The task is to find a crystal with a mean nearest-neighbour distance of 2.284 Å, within 0.020 Å, among 9 crystals that contain nitrogen. Each candidate is calculated separately with PBE in GPAW.

The mean atomic mass of every candidate is already known. The table lists it.

```
candidate           mean atomic mass (u)
Hf4AlN3 (P6_3/mmc)                    98
Ti3InN (Pm-3m)                        54
In3P2N (P3m1)                         70
AlB2N3 (P3m1)                         15
Al2B2AsPN2 (P3m1)                     26
Cs2INO8 (I-4m2)                       45
Zr2HfN3 (P-3m1)                       67
VMo2N3 (R32)                          47
Ge2SnN4 (Pm)                          46
```

For crystals that contain nitrogen, previous results link the two properties. A higher mean atomic mass usually comes with a larger mean nearest-neighbour distance. This guides the choice.

1. The first candidate is Cs2INO8. Its mean nearest-neighbour distance comes out as 1.873 Å.
2. The value lies below the target. A higher mean atomic mass is called for, and In3P2N, at 70 u, gives 2.380 Å.
3. Through the two latest results we draw a straight line, which meets the target near a mean atomic mass of 65 u. We take Zr2HfN3, with 67 u, and obtain 2.273 Å.

With this result the target is met within the tolerance. This crystal is the answer, and the search took three runs.